At which biaxial strain in the (0001) plane does the effective hole mass of GaInSeS (P3m1) reach 0.424 mₑ, within 0.010 mₑ? Calculations with PBE+D3(BJ) in VASP answer this. A run can be set up at -3, -1.5, 0 and +1.5 %, but not at any other setting.

At 0 %, the first value is 0.246 mₑ. The value lies below the target. Since the direction is not yet known, a second run follows at -1.5 %. It gives 0.304 mₑ. The value moved toward the target without reaching it. The next run is further along, at -3 %, and gives 0.419 mₑ. This is within the tolerance. The search is complete.